Finding the biaxial strain in the (001) plane that gives MgAlGaO4 (Imma) a chosen band gap

Calculations with PBEsol in ABINIT are used to find out at which biaxial strain in the (001) plane the band gap of MgAlGaO4 (Imma) equals 3.564 eV, within 0.020 eV. Only the following settings are available for runs: -1.5, 0, +1.5 and +3 %.

The run at 0 % comes first and gives 3.886 eV.

The first value lies above the target. To learn which way to move, we add a run at -1.5 %, giving 4.038 eV.

Drawing a straight line through the last two results, we expect the target near +3.2 %. We run at +3 %, the closest setting available, and obtain 3.578 eV.

That is within the tolerance, and the search is complete.

It helps to see all the runs together. The table gives them in the order in which they were done.

```
strain (%)  band gap (eV)
0                   3.886
-1.5                4.038
3                   3.578
```